The goal was to find, among 13 crystals that contain gallium, a crystal with a band gap of 0.75 eV, give or take 0.10 eV. Candidates were calculated one by one with PBEsol in VASP. Earlier calculations had already given the volume per atom of each candidate, as listed below.

```
candidate	volume per atom (Å³)
GaO (P6_3/mmc)	13.1
Ga3AlAs4 (P-43m)	22.8
ScGaCl6 (R-3)	29.8
Ga4SbAs3 (P-43m)	24.1
GaAl3N4 (P-43m)	10.7
Ga3InC (Pm-3m)	16.8
Na2GaTlF6 (Fm-3m)	17.3
Ga2InAs3 (Cmc2_1)	24.4
GaAlN2 (P3m1)	10.9
Ga8Sb5P3 (I-4m2)	25.2
AlGa3P4 (Pmm2)	20.2
GaIn (zinc blende)	29.4
MgGaF5 (P2/m)	11.9
```

The choice of candidates drew on a pattern seen earlier in crystals that contain gallium: where the volume per atom was larger, the band gap was mostly smaller. GaAl3N4 was calculated first. Its band gap came to 3.32 eV. Too high, and the search moved to a larger volume per atom, choosing Ga3AlAs4 (22.8 Å³), which gave 0.76 eV. This crystal met the target, and the search ended there.